The goal is to find, among 8 crystals of two elements, a crystal with a minimum direct gap of 2.781 eV. A deviation of 0.200 eV is accepted. The minimum direct gap of each candidate is computed separately with GLLB-SC in GPAW 26.7.0. All calculations start from structures that PBE had already relaxed. Below, the candidates are listed with their known mean atomic mass.

| candidate | structure | mean atomic mass (u) |
|---|---|---|
| GaN | rock salt | 41.87 |
| SiO2 | C222_1 | 20.03 |
| CdTe | zinc blende | 120.00 |
| SiGe5 | P3m1 | 65.21 |
| Sc2O3 | R3m | 27.58 |
| CuBr | zinc blende | 71.72 |
| WO3 | P6/mmm | 57.96 |
| Ta2O5 | I4/mmm | 63.13 |

Within crystals of two elements, the mean atomic masses and minimum direct gaps from earlier results mostly move in opposite directions. A higher mean atomic mass thus points to a smaller minimum direct gap. This guides which candidate is tried next. The first candidate is CuBr. Its minimum direct gap comes out as 2.096 eV. This is too low. A crystal with a lower mean atomic mass is next: SiGe5, with 65.21 u. It gives 0.229 eV. The result for SiGe5 moved away from the target, against the rule of thumb. So mean atomic mass is not all that counts. To raise the result, we selected GaN, whose mean atomic mass of 41.87 u was lower, and obtained 2.824 eV. The tolerance is met by this crystal. The search took three runs in total.